At which biaxial strain in the (111) plane does the volume per atom of LiF (rock salt) come to 7.95 Å³, within 0.01 Å³? This was answered with PBEsol calculations in VASP. Runs were possible only at -0.5, 0, +0.5 and +1 %.

The first run, at +1 %, gave 8.14 Å³. The last value came out too high. As stretching a crystal usually gives it more volume, the appropriate side was clear, and +0.5 % produced 8.08 Å³.

A straight line through the last two runs reached the target at about -0.58 %. The nearest available setting, -0.5 %, gave 7.95 Å³. The tolerance was met at this point, and the search for 7.95 Å³ was complete.